## Exercise: setting the mean nearest-neighbour distance of PdSi (Pnma) by changing the thickness of a film with (001) faces

Here the task is to tune the thickness of a film with (001) faces until the mean nearest-neighbour distance of PdSi (Pnma) is 2.4400 Å, within 0.0006 Å. The runs are done with PBE in VASP. The settings you can choose from are 6.2, 9.3, 12.3 and 15.4 Å, and nothing in between can be run.

The first run, at 6.2 Å, gives 2.4345 Å.

With 9.3 Å, the next run gives 2.4396 Å. This is the only direction left, because the first run used the last setting at one end of the range and its value was too low. We are within the tolerance now, so the search stops here after two runs.